**Picking one crystal from crystals of space group R3 by its band gap**

Using LAK in VASP 6.6.1, candidates from 12 crystals of space group R3 are calculated in turn to find a band gap of 0.56 eV, within 0.10 eV. The crystal structures had been relaxed with PBEsol before these calculations. The mean atomic mass is already known for every candidate and is listed below.

\begin{tabular}{lr}
\hline
candidate & mean atomic mass (u) \\
\hline
LiAuIr2O6 & 68.43 \\
Mn3TeO6 & 38.84 \\
MgZn5O6 & 37.27 \\
GaIn3O6 & 51.02 \\
Na2TaNbO6 & 41.58 \\
Na2ZrMoO6 & 32.91 \\
V3Al3As8 & 59.51 \\
Mg2Zn3CdO6 & 37.76 \\
Cd2GeSnO6 & 51.22 \\
KLiBi2O6 & 56.00 \\
Cd2SiGeO6 & 42.15 \\
NaTi2BiO6 & 42.37 \\
\hline
\end{tabular}

The choice follows earlier results for crystals of space group R3: those with a higher mean atomic mass mostly have a smaller band gap.

MgZn5O6 is calculated first and gives 1.88 eV. Since the value is too high, GaIn3O6 is tried next for its higher mean atomic mass of 51.02 u. It gives 2.32 eV. For GaIn3O6 the value moved away from the target, against the rule of thumb. The mean atomic mass alone does not decide, and the search continues. Since the value is too high, LiAuIr2O6 is tried next for its higher mean atomic mass of 68.43 u. It gives 0.00 eV. To raise the result, the next crystal has a lower mean atomic mass: V3Al3As8, at 59.51 u. Its calculation gives 0.00 eV. Since the value is too low, KLiBi2O6 is tried next for its lower mean atomic mass of 56.00 u. It gives 0.47 eV. That matches the target of 0.56 eV within the tolerance. Search done after five runs.